The question: at which pressure does the lattice parameter a of InFeCo2 (Heusler) reach 5.8239 Å, within 0.0040 Å? We answer it with PBEsol calculations in VASP. Runs are possible only at 0, 3, 6 and 9 GPa.

The search begins at 0 GPa, where the value is 5.8826 Å. The value so far is too high. Since pressure usually shortens the lattice parameters, the next setting is 3 GPa. It gives 5.8522 Å. Draw a straight line through the last two points. It hits the target near 5.8 GPa. The next run is at 6 GPa and gives 5.8239 Å. The tolerance is met, and no further run is needed.